We search 9 films that contain sulfur for one with an electron affinity of 4.3 eV, within 0.1 eV, and calculate each candidate in turn with PBE in Quantum ESPRESSO 7.5.

Previous calculations supply the band gap for all candidates. We list them here.

```
candidate,crystal structure,film,band gap (eV)
Rb2S(111),antifluorite,4.5 Å,1.606
ZnCdHgS3(010),Cm,6.1 Å,1.525
PbS(110),rock salt,8.5 Å,1.391
NaSbSeS(11-20),R3m,4.1 Å,1.866
Y2SO2(11-20),P-3m1,7.6 Å,2.606
Zn2CdS3(100),I-4m2,3.9 Å,2.355
OsS2(001),Pa-3,8.5 Å,0.468
ZnAlInS4(11-20),R3m,9.9 Å,1.304
NaS(11-20),P6_3/mmc,4.5 Å,1.770
```

The choice of candidates follows earlier results for films that contain sulfur, in which those with a larger band gap mostly show a smaller electron affinity. For PbS(110), the first candidate, we get 3.3 eV. Too low, so we pick OsS2(001), with a smaller band gap of 0.468 eV, and get 4.4 eV. So this crystal is the one we look for, found after two runs.